This section determines the thickness of a film with (100) faces that gives WO2 (rutile) a density of states near the Fermi level of 0.29 states/eV per atom, within 0.01 states/eV per atom, from PBEsol calculations in VASP. The geometries stem from an earlier relaxation at the PBE level. The available settings are limited to 5, 7.5, 10 and 12.5 Å.

We start at 10 Å and obtain 0.33 states/eV per atom. Since one run alone does not reveal the direction and the value is too high, we try 7.5 Å next and obtain 0.37 states/eV per atom. Reversing direction, we calculate at 12.5 Å and find 0.29 states/eV per atom. This lies within the tolerance of the target, and the search ends here.